This search sought the share of Se replaced by Te giving Cd4Se3S (P-43m) a mean nearest-neighbour distance of 2.6043 Å, within 0.0040 Å. All runs used Stillinger-Weber with LAMMPS. Runs were possible only at 0, 33.3, 66.7 and 100 %.

The first run, at 66.7 %, gave 2.6335 Å. The value was above the target. With a single run the direction was unknown, so a second run followed at 0 %, giving 2.5735 Å. A straight line through the last two runs reached the target at about 34 %. The nearest available setting, 33.3 %, gave 2.6052 Å. The search stopped at 33.3 %, where the result of 2.6052 Å met the target.